Among 15 crystals of three elements, a crystal with a mean nearest-neighbour distance of 2.85 Å, within 0.02 Å, is sought. The candidates are calculated individually with PBE+D3(BJ) in CP2K.

For all candidates, the mean atomic mass is available in advance, as follows.

```
candidate  structure  mean atomic mass (u)
Zn4Te3Se       P-43m                    90
In2CuAg5          Pm                   104
GaAlAs2          R3m                    62
SrSnS3          Pnma                    61
CsAuF2          R-3m                    92
Ga3Sb2As        Imm2                    88
GaInP2         P-4m2                    62
Hg2AsI          P3m1                   151
GaInAs2        P-4m2                    84
BaCd2P2        P-3m1                    85
GaAlP2         P-4m2                    40
InSbSe3         C2/m                    95
Hg2NF            R3m                   109
In5Sb4As         R3m                   114
AlHO2         Pmn2_1                    15
```

Among crystals of three elements, a higher mean atomic mass has in earlier results mostly gone together with a larger mean nearest-neighbour distance. The search makes use of this tendency. The first result, for InSbSe3, is 2.78 Å. Being too low, the last result points to a higher mean atomic mass. In2CuAg5, with 104 u, is calculated next and gives 2.85 Å. This is the crystal that was sought, and the search ends here.